Which of 12 crystals that contain copper has a formation energy of −1.18 eV/atom, within 0.06 eV/atom? To answer this, the formation energy is calculated candidate by candidate at the r2SCAN level using the unnamed code.

Previously computed values of the mean nearest-neighbour distance are collected for all candidates in the following table.

| candidate | structure | mean nearest-neighbour distance (Å) |
|---|---|---|
| CuAg2Sn3 | R-3c | 2.7266 |
| CuPtTeS | I-4m2 | 2.4996 |
| Al2Cu2SeS3 | C2 | 2.2898 |
| YCuO2 | R-3m | 1.9270 |
| Y2CuPSe2 | I-4m2 | 2.6008 |
| CuAg3 | Cu3Au type | 2.8217 |
| Na6CuAuO4 | Cmmm | 2.0922 |
| AlCuSnAs2 | Pmmm | 2.6035 |
| CuAgSn3 | P3m1 | 2.7607 |
| CuPtMo6 | Pm-3 | 2.5052 |
| Ti2Al2NiCu2Pt | P-4m2 | 2.5827 |
| GaCuTe2 | I4_1/amd | 2.7723 |

Previous results for crystals that contain copper reveal a positive correlation: those with a larger mean nearest-neighbour distance mostly exhibit a higher formation energy. This informs the order of evaluation.

We begin with CuPtTeS, for which the formation energy is −0.04 eV/atom. The result is above the target, so Na6CuAuO4, with a smaller mean nearest-neighbour distance of 2.0922 Å, is calculated next and gives −1.22 eV/atom. This crystal therefore meets the criterion of −1.18 eV/atom, and the search concludes after two runs.